## Screening crystals of space group I4/mmm for a target transverse speed of sound

Task: find which of 13 crystals of space group I4/mmm has a transverse speed of sound of 3.992 km/s, within 0.090 km/s. Transverse speed of sound is calculated one candidate at a time with PET-OMAD-S in UPET.

The volume per atom of each candidate is known from earlier calculations and is listed below.

```
candidate	volume per atom (Å³)
Nb2Mo	16.733
TlCu2S2	18.286
TaNb3C2N2	10.735
YRu2P2	15.229
Ti2Zn5Rh	14.188
TaMo2	16.010
V2In	15.565
Na2HgO2	15.442
CaPd2P2	16.278
BaCaPd4Bi4	25.412
Zr2HfN3	11.638
Y3InN4	13.944
Sc3In2N5	11.748
```

The choice is guided by earlier results for crystals of space group I4/mmm: where the volume per atom is larger, the transverse speed of sound is mostly lower.

1. The first candidate is TaMo2, with a transverse speed of sound of 2.548 km/s.
2. To raise the value, TaNb3C2N2 (volume per atom 10.735 Å³, so smaller) is tried: 3.979 km/s.

The target is met within the tolerance, and this crystal ends the search.